Using LAMMPS and EAM, we sought the strain along [110] under uniaxial stress at which the volume per atom of Al5Ni2 (I4/mmm) comes to 13.474 Å³, with a tolerance of 0.008 Å³. The possible settings are -1.2, 0, +1.2 and +2.4 %, and no others.

At 0 %, the starting value is 13.449 Å³. +1.2 % is run next, because the value is too low and stretching a crystal usually gives it more volume. It gives 13.489 Å³. No available setting reaches 13.474 Å³ within tolerance. It lies between the results for the neighbours 0 % and +1.2 %, of which +1.2 % is closer, with 13.489 Å³. A straight line between them gives about +0.7 %.